Candidates for a target density of states near the Fermi level among films that contain tungsten

Which of 14 films that contain tungsten has a density of states near the Fermi level of 0.643 states/eV per atom within 0.030 states/eV per atom? Candidates are calculated one at a time with PBE in VASP. For each candidate, mean nearest-neighbour distance is already available from earlier calculations:

```
candidate       crystal structure                    film  mean nearest-neighbour distance (Å)
MgW(100)                     Cmmm                  11.8 Å                                 2.70
Ta4W2C3(10-10)                  –   8 Å, W at the surface                                 2.13
Ta2W(110)                  P4/mmm                   6.9 Å                                 2.77
ZrWTe8(100)                  P422                  13.2 Å                                 2.87
TaWN2(010)                 Pmc2_1                  11.7 Å                                 2.17
W2Mo5(110)                   C2/m                   4.3 Å                                 2.49
IrWO4(100)                   Cmmm                  13.2 Å                                 1.96
WN(10-10)                       –   8 Å, W at the surface                                 1.98
TaWO4(010)                   Cmmm                   3.6 Å                                 1.98
Nb3W(110)                   Fm-3m                   6.9 Å                                 2.78
WMo2(010)                    Fmmm                   6.7 Å                                 2.68
WSiGe(010)                   Cmcm                  12.1 Å                                 2.61
W2Mo(001)                       –  14 Å, W at the surface                                 2.68
WMoC(010)                P2_12_12                   5.2 Å                                 2.08
```

For films that contain tungsten, earlier results show that those with a larger mean nearest-neighbour distance mostly have a higher density of states near the Fermi level. The next candidate is chosen on this basis.

First run: WN(10-10), giving 0.513 states/eV per atom. Since the value falls short of the target, Ta4W2C3(10-10) is chosen next for its larger mean nearest-neighbour distance of 2.13 Å. Result: 0.639 states/eV per atom. This crystal meets the target of 0.643 states/eV per atom within tolerance. The search ends after two runs.